For Li8PtO6 (R-3), I need the pressure that brings the band gap to 2.163 eV, within 0.010 eV. The runs use LDA in Quantum ESPRESSO 7.5. The geometries come from an earlier PBEsol relaxation. Runs are possible at 0, 2.5, 5 and 10 GPa only.

I begin with 2.5 GPa and get 2.227 eV.

The result is too high. With only one point I do not know which way to move, so I run 10 GPa: 2.380 eV.

Drawing a straight line through the last two results, I expect the target at about −0.6 GPa. At 0 GPa, the nearest setting, the result is 2.169 eV.

That is within the tolerance, so I stop here.